A maximum zone-centre phonon frequency without LO shift of 541.8 cm⁻¹, within 20.0 cm⁻¹, is the target for a search among 13 crystals that contain oxygen. The calculations use MACE-MPA-0+D3(BJ) in MACE 0.3.16, one candidate after another.

Earlier calculations give the mean nearest-neighbour distance of each candidate:

\begin{tabular}{lr}
\hline
candidate & mean nearest-neighbour distance (Å) \\
\hline
Li2TaAsO6 (R3) & 1.91 \\
ZnCd2SnO4 (Pm) & 2.07 \\
Y3GaO6 (R3) & 2.10 \\
Sc2O3 (C2/m) & 2.04 \\
Ba2CaB2O6 (R-3m) & 1.74 \\
ScAlO3 (R3m) & 1.96 \\
TiSiO4 (P6\_3mc) & 1.65 \\
BPO4 (I-4) & 1.48 \\
Bi4Te3O3 (R3m) & 2.69 \\
Ba2Sc3GaO8 (P3) & 2.05 \\
RbZr2BiO6 (P4/mmm) & 2.24 \\
Al2GeO5 (Pnma) & 1.76 \\
Zr3TiO8 (C222) & 2.03 \\
\hline
\end{tabular}

For crystals that contain oxygen, earlier results link a larger mean nearest-neighbour distance to a lower maximum zone-centre phonon frequency without LO shift in most cases. The choice of the next candidate follows this trend.

The calculation for Ba2CaB2O6 comes first and yields 1176.7 cm⁻¹. The value is too high. With a larger mean nearest-neighbour distance of 2.69 Å, Bi4Te3O3 is next and gives 316.8 cm⁻¹. The result is too low. A crystal with a smaller mean nearest-neighbour distance follows, RbZr2BiO6 at 2.24 Å, and gives 787.0 cm⁻¹. The search ends without a match. From the results so far and the rule that guided the search, the wanted crystal should have a mean nearest-neighbour distance between 2.24 Å and 2.69 Å, yet no untried candidate falls in that range. The closest result was 316.8 cm⁻¹, for Bi4Te3O3.